Calculations with r2SCAN in VASP were used to find the pressure at which AlRh (CsCl type) has a lattice parameter a of 2.971 Å, within 0.001 Å. Only 0, 1.5, 3 and 6 GPa are available as settings for these runs.

The search was started at 0 GPa, where 2.978 Å was obtained. It is known that pressure usually shortens the lattice parameters. With the current value too high, the search was therefore moved to 3 GPa, where 2.965 Å was found.

A straight line through the last two runs reaches the target at about 1.6 GPa. The nearest available setting, 1.5 GPa, was run next and gave 2.971 Å. With this result the target of 2.971 Å is reached within the tolerance, and the search was ended after three runs.